### Tuning H3C8NOF2 (P2_1/c) to a set band gap through the pressure

The band gap of H3C8NOF2 (P2_1/c) depends on the pressure. Which pressure gives 0.923 eV, within 0.005 eV? LDA calculations in VASP are used to find out. The crystal structures come from an earlier relaxation with r2SCAN+D3(BJ). Runs are available only at 0, 2, 4 and 6 GPa.

First run: 2 GPa, giving 0.872 eV.

This is below the target. To find the direction, a second run is made at 6 GPa. It gives 0.827 eV.

The last step went the wrong way. The next run is at 0 GPa, on the other side. It gives 0.925 eV.

This meets the target of 0.923 eV. No further runs.

An interpolation between the runs puts exactly 0.923 eV at about 0.08 GPa.

The table below gives every run described above, in order.

| pressure (GPa) | band gap (eV) |
|---|---|
| 2 | 0.872 |
| 6 | 0.827 |
| 0 | 0.925 |